### Selecting from crystals of space group P3m1 by band gap

We now ask which of 12 crystals of space group P3m1 has a band gap of 0.302 eV, within 0.070 eV, calculating the band gap for one candidate at a time with LDA in FLEUR. Before these calculations were made, the crystal structures had been relaxed with a different method, PBEsol. The mean atomic mass of each candidate is known beforehand and is listed below.

| candidate | mean atomic mass (u) |
|---|---|
| Si3GeC4 | 25.6 |
| ScAlGaN3 | 30.6 |
| In3AsP2 | 80.2 |
| Si4SnC5 | 29.1 |
| MgHgS2 | 72.3 |
| GaIn2Sb2As | 103.0 |
| AlIn3N4 | 53.4 |
| Si2Ge3Sn3 | 78.8 |
| BeCdSeS | 58.1 |
| ScGaIn2N4 | 50.0 |
| ZrTiRuN3 | 47.0 |
| LuZnAgP2 | 82.0 |

For crystals of space group P3m1, earlier results suggest that the mean atomic mass and the band gap tend to move in opposite directions: a higher mean atomic mass mostly comes with a smaller band gap. This helps us choose among the candidates.

The search opens with MgHgS2, whose calculated band gap is 0.630 eV.

Since the result is too high, LuZnAgP2 comes next. Its mean atomic mass of 82.0 u is higher. The calculation gives 0.274 eV.

The result lies close enough to the target of 0.302 eV, and this crystal is therefore the one sought.